**Volume per atom of ScGaInN3 (P3m1) as a function of strain along [1-100] under uniaxial stress**

The strain along [1-100] under uniaxial stress at which the volume per atom of ScGaInN3 (P3m1) reaches 13.94 Å³, within 0.01 Å³, is sought by calculations with PET-MAD-S 1.6 in UPET 0.3.1. Calculations can be carried out at 0, +0.75, +1.5 and +2.25 % and at no other settings.

A first run is made at 0 % and gives 13.81 Å³. The value obtained so far is too low. Since stretching a crystal usually gives it more volume, +1.5 % was run next, and 13.89 Å³ was obtained.

A linear estimate from the last two runs places the target at about +2.44 %. The run is made at +2.25 %, the nearest available setting, and gives 13.94 Å³. With this, 13.94 Å³ is reached within the tolerance, and no further setting is tried.

The runs described above are collected in the following table in chronological order.

```
strain (%)  volume per atom (Å³)
0                          13.81
1.5                        13.89
2.25                       13.94
```